Aim of these runs: find the share of Co replaced by Ir at which the volume per atom of MnCoGe2 (P6/mmm) comes to 15.80 Å³ within 0.10 Å³. Method: PBEsol, program: the unnamed code. My calculations are restricted to 0, 33.3, 66.7 and 100 %, so the answer has to come from those runs.

Starting point: 33.3 %, giving 14.55 Å³.

That is too low, and one run does not tell me which way to move, so I try 100 % next. It gives 15.85 Å³.

That is within the tolerance, so I stop here after two runs.